The aim is to find the pressure at which the minimum direct gap of BaSn2PbO6 (Pmm2) reaches 1.4 eV within 0.1 eV. Each run uses PBE+D3(BJ) in SIESTA. Only the settings 0, 4, 8 and 16 GPa are available for calculation.

A first calculation at 0 GPa gives 1.1 eV.

At the starting setting, which lies at one end of the range, the value came out too low. All remaining candidates lie on one side of this setting. Of these, 8 GPa was run next. Its result is 1.7 eV.

A linear estimate gives about 4.0 GPa. The nearest setting that can be used is 4 GPa. It gives 1.4 eV.

The deviation from 1.4 eV is within the tolerance. In total, the search took three runs.